## Screening crystals that contain gallium for a target minimum direct gap

The goal is a minimum direct gap of 1.64 eV, within 0.06 eV, among 11 crystals that contain gallium. The candidates are calculated one by one with PBE+D3(BJ) in Quantum ESPRESSO 7.5. Structure relaxation was done separately with PBE before the calculations shown here. Each candidate's mean atomic mass is known in advance, as shown in the following table.

<table>
<tr><th>candidate</th><th>structure</th><th>mean atomic mass (u)</th></tr>
<tr><td>GaInBi2O6</td><td>P-6m2</td><td>69.8</td></tr>
<tr><td>Ga4GeO8</td><td>C2/m</td><td>36.9</td></tr>
<tr><td>Al2GaInO6</td><td>P-6m2</td><td>33.5</td></tr>
<tr><td>GaSb3As4</td><td>R3m</td><td>91.8</td></tr>
<tr><td>GaAlSb2</td><td>R3m</td><td>85.1</td></tr>
<tr><td>AlGaCu2S4</td><td>I-4</td><td>44.0</td></tr>
<tr><td>Al2GaN3</td><td>Immm</td><td>27.6</td></tr>
<tr><td>Al3Ga2As3P2</td><td>R3m</td><td>50.7</td></tr>
<tr><td>GaAl3As4</td><td>R3m</td><td>56.3</td></tr>
<tr><td>GaAlP2</td><td>P3m1</td><td>39.7</td></tr>
<tr><td>GaBP2</td><td>R3m</td><td>35.6</td></tr>
</table>

Among crystals that contain gallium, a higher mean atomic mass has mostly gone together with a smaller minimum direct gap in earlier results. We use this to choose the next candidate.

A first calculation for AlGaCu2S4 gives a minimum direct gap of 1.01 eV. Below target. The next choice is Al2GaN3, with a lower mean atomic mass of 27.6 u. Its result is 2.63 eV. A straight line through the last two results puts the target at a mean atomic mass of about 37.6 u. Of the remaining candidates, Ga4GeO8 comes nearest with 36.9 u, and it gives 2.03 eV. The linear estimate from the last two results is a mean atomic mass of about 42.9 u, so we take GaAlP2, whose mean atomic mass of 39.7 u is nearest among those left. It gives 1.65 eV. Since the result agrees with the target value, 1.64 eV, within the tolerance, this is the crystal we wanted.